The aim here is to find which of 12 crystals that contain sulfur has a band gap of 2.43 eV within 0.10 eV, calculating the band gap with r2SCAN in VASP for one candidate at a time. The table below lists the formation energy of each candidate, as known from earlier calculations.

<table>
<tr><th>candidate</th><th>formation energy (eV/atom)</th></tr>
<tr><td>Zn2CdSeS2 (I-4m2)</td><td>-0.86</td></tr>
<tr><td>NaLiTa2S6 (Cmmm)</td><td>-1.06</td></tr>
<tr><td>Pb4TeSeS2 (C2/m)</td><td>-0.62</td></tr>
<tr><td>Ba4Sn3PbS8 (P1)</td><td>-1.52</td></tr>
<tr><td>ZnPb3SeS3 (Pm)</td><td>-0.58</td></tr>
<tr><td>Na4SeS (P4/mmm)</td><td>-1.28</td></tr>
<tr><td>Mg4TeS3 (Cm)</td><td>-1.46</td></tr>
<tr><td>GaInTeS2 (Imm2)</td><td>-0.68</td></tr>
<tr><td>Na6ZnSe3S (P6_3mc)</td><td>-1.23</td></tr>
<tr><td>Zn2PbS3 (P-3m1)</td><td>-0.62</td></tr>
<tr><td>Pb8Se5S3 (Pmmm)</td><td>-0.67</td></tr>
<tr><td>KGaS2 (I-42d)</td><td>-1.19</td></tr>
</table>

Among crystals that contain sulfur, a higher formation energy has mostly gone along with a smaller band gap in earlier results, which served as a guide in this search. Pb4TeSeS2 is taken first, and its band gap comes to 0.80 eV. The value is too low, which points to a crystal with a lower formation energy, and Na6ZnSe3S, whose formation energy is -1.23 eV/atom, yields 2.51 eV. At 2.51 eV, the result for Na6ZnSe3S meets the target of 2.43 eV, which ends the search after two runs.